Finding the pressure that gives AlCdS2Cl (P2/m) a target mean nearest-neighbour distance

At which pressure does the mean nearest-neighbour distance of AlCdS2Cl (P2/m) reach 2.4000 Å, within 0.0020 Å? Calculations with r2SCAN+D3(BJ) in GPAW answer this. Keep in mind that the crystal can be computed at 0, 1.5, 3 and 4.5 GPa only.

We start at 0 GPa. The result is 2.4347 Å.

It is known that pressure usually brings the atoms closer together. Since the value so far is too high, this points the search toward 3 GPa, and that setting gives 2.4100 Å.

A linear estimate based on the last two runs gives about 4.2 GPa. Running at the nearest setting, 4.5 GPa, yields 2.3996 Å.

This is within the tolerance of the target, so the search ends here.